This entry determines, by MACE-MPA-0 calculations in MACE, the share of In replaced by Al at which Ga5In3As8 (Cm) attains a volume per atom of 25.945 Å³ within 0.100 Å³. I can only run calculations at the following settings: 0, 33.3, 66.7 and 100 %.

The first run, at 66.7 %, gives 24.275 Å³. That is too low, and one run does not show which way to go, so I make a second run at 0 %. It gives 25.923 Å³. This meets the target of 25.945 Å³ within the tolerance, so no further run is needed.